Target: volume per atom of ZrHf2Ti2N5 (Cm) equal to 11.222 Å³ (tolerance 0.040 Å³). Varied: biaxial strain in the (010) plane. Method: PET-OMat-S, UPET. Calculations are available only at -2.4, -1.2, 0, +1.2 and +2.4 %.

At 0 %, the first calculation yields 11.047 Å³. +1.2 % is chosen next. The value so far is too low, and stretching a crystal usually gives it more volume. The run with +1.2 % gives 11.243 Å³. This is within the tolerance, and the search ends.